Using the unnamed code with PBEsol, we determine the strain along [001] under uniaxial stress at which the mean nearest-neighbour distance of Zr3HfCN3 (Amm2) comes to 2.219 Å, allowing a tolerance of 0.004 Å. Runs are limited to -3.6, -2.4, -1.2 and 0 %, and no intermediate settings are available.

Starting at -1.2 %, we obtain 2.248 Å. So far the value is too high. It is known that stretching a crystal usually moves its atoms apart. The search therefore moves to -3.6 %, which gives 2.196 Å. A linear estimate from the last two results places the target near -2.5 %. We therefore run at -2.4 %, the closest available setting, and obtain 2.222 Å. The deviation from the target is now within the tolerance. In all, three runs were made.

For reference, every run discussed so far is summarised below, in the order in which it was made.

| strain (%) | mean nearest-neighbour distance (Å) |
|---|---|
| -1.2 | 2.248 |
| -3.6 | 2.196 |
| -2.4 | 2.222 |